**Finding the biaxial strain in the (001) plane that gives TaCuS3 (Pnma) a chosen band gap**

This section asks what biaxial strain in the (001) plane brings the band gap of TaCuS3 (Pnma) to 0.454 eV. A tolerance of 0.010 eV applies, and the calculations use PW91 in SIESTA. Before these calculations, all structures had been relaxed with PBEsol. The accessible settings are limited to -1.2, 0, +1.2 and +2.4 %.

At 0 %, the first calculation gives 0.402 eV. This value is too low. One run does not show which way to move, so a second run is made at +2.4 %. It gives 0.509 eV. Drawing a straight line through the two latest points places the target near +1.2 %. The run is made at +1.2 %, the nearest available setting, and gives 0.459 eV. This result is within the tolerance. No further run is needed.